We ask at which pressure the volume per atom of LiNbO3 (R3c) reaches 9.87 Å³, within 0.03 Å³, and answer this with calculations using LDA in the unnamed plane-wave code. Only the settings -1, 0, 3 and 5 GPa enter the calculations, so the answer must come from among them.

A first run at 0 GPa returns 10.14 Å³. The value so far is too high. Since pressure lowers the volume per atom, the search moves to 5 GPa, which gives 9.78 Å³. A linear estimate places the target at about 3.8 GPa. Taking the nearest available setting, 3 GPa, we obtain 9.92 Å³. The search ends without a match. Settings 3 GPa and 5 GPa bracket the target of 9.87 Å³, yet both miss it by more than the tolerance. The nearer result belongs to 3 GPa, at 9.92 Å³, and a straight line through the two results crosses the target at about 3.7 GPa.